Finding a crystal of the required density among crystals of space group Pmmn

The question is which of 9 crystals of space group Pmmn has a density of 11.05 g/cm³, to within 0.30 g/cm³. The density is calculated for one candidate at a time with PBEsol in SIESTA 5.4.2. Each candidate's mean atomic mass is already on hand and is given in the table below.

```
candidate  mean atomic mass (u)
InSb                     118.29
TaMn                     117.94
HfMoN2                    75.61
ZrTiGe2                   71.09
HfTiN2                    63.59
ZrTiSi2                   48.82
AuPd3Pt                  142.26
HfTiGe2                   92.90
ZrTiC2                    40.78
```

As a guide: in earlier results for crystals of space group Pmmn, a higher mean atomic mass usually came with a higher density. Starting with AuPd3Pt: 15.71 g/cm³. Too high. Moving to a lower mean atomic mass, we try HfTiGe2 (92.90 u), which gives 9.00 g/cm³. Linear estimate from the last two results: a mean atomic mass of about 107.98 u. The closest remaining candidate is TaMn, at 117.94 u, which gives 13.17 g/cm³. Search ended with nothing in range. To reach 11.05 g/cm³, the crystal would need a mean atomic mass somewhere between 92.90 u and 117.94 u, judging by the results so far and the rule we have followed. No untried candidate falls there. Best result: 9.00 g/cm³, for HfTiGe2.